Target band gap of CaZr2PbO6 (Amm2): determination of the pressure

The pressure is sought at which CaZr2PbO6 (Amm2) has a band gap of 3.006 eV within 0.010 eV. Each run is a PBEsol calculation in VASP 6.6.1. The accessible settings are limited to 0, 4, 8 and 16 GPa.

First run: 0 GPa, with 3.183 eV.
With the first run at an extreme setting giving too high a value, the search can continue on one side only. It continues with 4 GPa, which gives 3.102 eV.
A straight line through the last two runs reaches the target at about 8.7 GPa. The nearest available setting, 8 GPa, gives 3.002 eV.
This meets the target within the tolerance, and no further runs are needed.